Here we search for the biaxial strain in the (001) plane that gives AgO (P4_2/mmc) a volume per atom of 14.009 Å³, to within 0.010 Å³. The calculations are done with LDA, using SIESTA. The settings available to us are limited to -0.75, 0, +0.75 and +1.5 %, so the search has to stay within these values.

We begin at 0 %. This first run gives 13.815 Å³. At this point the result is too low. Here a basic fact helps us: stretching a crystal usually gives it more volume. Following it, we choose +0.75 % for the next run and obtain 13.910 Å³.

A straight line through the last two runs reaches the target at about +1.53 %. The nearest setting available is +1.5 %, and it gives 14.009 Å³. Because this is within the tolerance, the search is finished after three runs.